**Screening of crystals that contain indium for formation energy**

Which of 15 crystals that contain indium has a formation energy of -0.4120 eV/atom, to within 0.1000 eV/atom? To answer this, the formation energy is calculated for individual candidates in turn, using r2SCAN+rVV10 in the unnamed plane-wave code. Each candidate is listed below together with its known mean atomic mass.

| candidate | structure | mean atomic mass (u) |
|---|---|---|
| AlIn2Fe3Co6 | Immm | 64.8 |
| Hf2InN | P6_3/mmc | 121.5 |
| Sc2GaInO6 | R3 | 37.0 |
| TaInGe2O6 | P4/mmm | 53.7 |
| Y3GaInN5 | R3m | 52.1 |
| InCuPd2 | I4/mmm | 97.8 |
| Al2InFe3Co6 | Immm | 57.5 |
| In4Se3S | R3m | 91.0 |
| In8CoCuPd2 | I4/mmm | 104.5 |
| ScInO3 | R-3 | 41.6 |
| GaInSbP | Cm | 84.3 |
| GaInS2 | P6_3mc | 62.2 |
| In2Co6CN | Fm-3m | 60.9 |
| In2CdGeO6 | P-6m2 | 51.1 |
| In2CdSnO6 | P-6m2 | 55.7 |

Within crystals that contain indium, earlier results show a higher formation energy for most of those with a higher mean atomic mass. This serves as a guide in choosing among the candidates. For Sc2GaInO6, the first candidate, the calculated formation energy is -2.9299 eV/atom. To raise the result, the next crystal has a higher mean atomic mass: In8CoCuPd2, at 104.5 u. Its calculation gives -0.2378 eV/atom. From a straight line through the previous two results, the target should lie at a mean atomic mass of about 100.1 u. The nearest remaining crystal, InCuPd2 at 97.8 u, gives -0.4551 eV/atom. This crystal matches the target of -0.4120 eV/atom within the tolerance. The search ends after three runs.